### Search for a target minimum optical phonon frequency among crystals with the wurtzite structure

Which of 12 crystals with the wurtzite structure has a minimum optical phonon frequency of 66.2 cm⁻¹, within 5.0 cm⁻¹? The minimum optical phonon frequency is calculated for one candidate at a time with vdW-DF-cx in SIESTA 5.4.2. The mean nearest-neighbour distance of each candidate, known from earlier calculations, is listed below.

```
candidate,mean nearest-neighbour distance (Å)
LiBr,2.565
GaP,2.378
LiCl,2.405
InP,2.570
ZnSe,2.472
LiF,1.911
LiI,2.797
BP,1.974
InN,2.183
SiSn,2.616
GaSb,2.676
GaN,1.962
```

Among crystals with the wurtzite structure, a larger mean nearest-neighbour distance has mostly gone with a lower minimum optical phonon frequency in earlier results. The choice of candidates follows this rule.

1. InN is taken first and gives 79.4 cm⁻¹.
2. Too high, so the search turns to a larger mean nearest-neighbour distance, choosing GaP (2.378 Å), which gives 70.5 cm⁻¹.

This crystal is therefore the one sought, and the search ends.